The task was to find a crystal with a transverse speed of sound of 2.08 km/s, within 0.08 km/s, among 11 crystals that contain barium. Calculations used PBE in GPAW 26.7.0, one crystal after another. The mean atomic mass was already known for every candidate. It is listed below.

<table>
<tr><th>candidate</th><th>mean atomic mass (u)</th></tr>
<tr><td>Ba2TiSnO6 (Fm-3m)</td><td>54</td></tr>
<tr><td>BaCa2AsP (P4mm)</td><td>65</td></tr>
<tr><td>BaSrPb6 (Fm-3m)</td><td>184</td></tr>
<tr><td>BaMoGeO6 (P312)</td><td>45</td></tr>
<tr><td>Ba2NbBiO6 (Fm-3m)</td><td>67</td></tr>
<tr><td>BaSe (rock salt)</td><td>108</td></tr>
<tr><td>Ba4TeSe3 (Pm-3m)</td><td>114</td></tr>
<tr><td>BaScGeH (P-6m2)</td><td>64</td></tr>
<tr><td>Ba2TiNbO6 (Fm-3m)</td><td>51</td></tr>
<tr><td>Ba2SrAl3Ge3H3 (R3)</td><td>55</td></tr>
<tr><td>Ba2SeS (P4/mmm)</td><td>96</td></tr>
</table>

For crystals that contain barium, earlier data linked mean atomic mass and transverse speed of sound. A higher mean atomic mass mostly came with a lower transverse speed of sound. That guided which candidate we tried.

1. Ba2SrAl3Ge3H3 was calculated first. The transverse speed of sound was 2.90 km/s.
2. This was too high. We picked Ba2SeS, with a higher mean atomic mass of 96 u. The result was 2.26 km/s.
3. A linear estimate placed the target at a mean atomic mass of about 108 u. Among the remaining crystals, BaSe was closest at 108 u. It came out at 2.11 km/s.

BaSe gave 2.11 km/s. That met the target of 2.08 km/s, after three runs.